# Finding the biaxial strain in the (001) plane that gives TiVCo2Si2 (P2_1/m) a chosen mean nearest-neighbour distance

For TiVCo2Si2 (P2_1/m), the mean nearest-neighbour distance should reach 2.334 Å, within 0.002 Å. The biaxial strain in the (001) plane needed is found with LDA in VASP. Calculations are available only at -2, -1, 0, +1 and +2 %.

The first run, at 0 %, gives 2.322 Å.

+1 % comes next and gives 2.331 Å. It was chosen because the value so far is too low and stretching a crystal usually moves its atoms apart.

Since the last step fell short, the search moves on to +2 %, which gives 2.335 Å.

This is within the tolerance, so the search ends after three runs.

Between the runs, exactly 2.334 Å corresponds to about +1.75 %.